Which of these 12 crystals of space group I4/mmm that contain gallium has an elastic constant C11 of 49.14 GPa, within 8.00 GPa? I calculated the elastic constant C11 with PET-OMat-S in UPET 0.3.1, one candidate at a time.

The table below gives the mean nearest-neighbour distance of each candidate, taken from earlier calculations.

| candidate | mean nearest-neighbour distance (Å) |
|---|---|
| Ga2Fe9Ge | 2.4755 |
| LaMn4Ga8 | 2.6651 |
| Ga2Fe9Si | 2.4542 |
| AlGa2Fe9 | 2.4849 |
| ZrGa2Fe2 | 2.5267 |
| Y2GaN3 | 2.1956 |
| ThGa2Ru2 | 2.6289 |
| TiMn2Ga5 | 2.6157 |
| GaIn2N3 | 2.2032 |
| Sc2GaN3 | 2.1652 |
| Ga | 2.9868 |
| BaGa2B2 | 2.4609 |

For crystals of space group I4/mmm that contain gallium, earlier results point to a pattern: a larger mean nearest-neighbour distance usually comes with a lower elastic constant C11. That is what I went by here.

For AlGa2Fe9, the first one I calculated, the elastic constant C11 is 239.45 GPa. That is too high, so next is a crystal with a larger mean nearest-neighbour distance: LaMn4Ga8, with 2.6651 Å. It gives 147.85 GPa. To bring the value down I chose Ga, with a larger mean nearest-neighbour distance (2.9868 Å). It gives 46.11 GPa. This crystal fits the target within the tolerance, and I stopped the search after three runs.